Which of 8 crystals that contain indium had a band gap of 2.90 eV, to within 0.10 eV, was determined by calculating one candidate at a time with PBE in GPAW 26.7.0. The geometries used here came from an earlier relaxation with LDA.

The candidates and their known values of mean atomic mass were as follows.

```
candidate           mean atomic mass (u)
GaIn3Te4 (I-42m)                     116
AlGa2InO6 (R3)                        38
Sc3In2N5 (Immm)                       43
Y2AlGa2InN6 (P1)                      45
In4AsP3 (Amm2)                        78
AlInSe3 (P6_3/mmc)                    76
In2SbP (P3m1)                         96
Ga3In2AuAs6 (P3m1)                    90
```

In earlier results for crystals that contain indium, those with a higher mean atomic mass had mostly shown a smaller band gap. The candidates were selected on this basis.

GaIn3Te4 was calculated first and gave 0.00 eV. The result fell short of the target, and Y2AlGa2InN6, whose mean atomic mass was 45 u, was chosen for its lower mean atomic mass. It gave 2.39 eV. The value lay below the target. AlGa2InO6, with a lower mean atomic mass of 38 u, was calculated next and gave 2.96 eV. This crystal was the one sought, and no further candidates were examined.